For Ni4Si3Ge (Pm), the biaxial strain in the (001) plane was sought at which the in-plane stress equals 3.410 GPa to within 0.700 GPa, using GPAW with PBEsol. Calculations are available only at -2.4, -1.2, +1.2 and +2.4 %.

The search was started at -2.4 %, where a value of -7.237 GPa was obtained. Because more stretching needs more tensile stress, a result that is too low indicates on which side the next setting lies. +1.2 % was therefore run, giving 3.220 GPa. The required value of 3.410 GPa is reproduced within the tolerance. No further settings were tried.